# Setting the volume per atom of PbTiO3 (cubic perovskite) by varying the pressure

We determine the pressure at which PbTiO3 (cubic perovskite) has a volume per atom of 12.369 Å³. The tolerance is 0.040 Å³. Calculations use MACE-MPA-0 as implemented in MACE. Calculations are available only at 0, 3, 6 and 12 GPa.

We start at 12 GPa. This gives 11.841 Å³. The current result is too low. It is known that pressure lowers the volume per atom. This points to 3 GPa, which yields 12.357 Å³. With this result inside the tolerance, the search stops.